# A search over pressure for a chosen density of states near the Fermi level of YInPt2P (P4/nmm)

For YInPt2P (P4/nmm), the question was at which pressure its density of states near the Fermi level would equal 0.51 states/eV per atom, to within 0.01 states/eV per atom. Runs with PBEsol in VASP 6.6.1 were made to answer it. Runs were possible at 0, 5, 10 and 15 GPa and at no intermediate or further settings.

Starting at 0 GPa, the first result was 0.65 states/eV per atom. At the outermost setting the value was too high. This left the settings on one side only, and of these 10 GPa was taken next. It gave 0.56 states/eV per atom.

A linear estimate from the last two runs put the target at about 15.6 GPa, so the next run was made at the nearest available setting, 15 GPa. It gave 0.51 states/eV per atom. With 0.51 states/eV per atom at 15 GPa, the target was met, after three runs.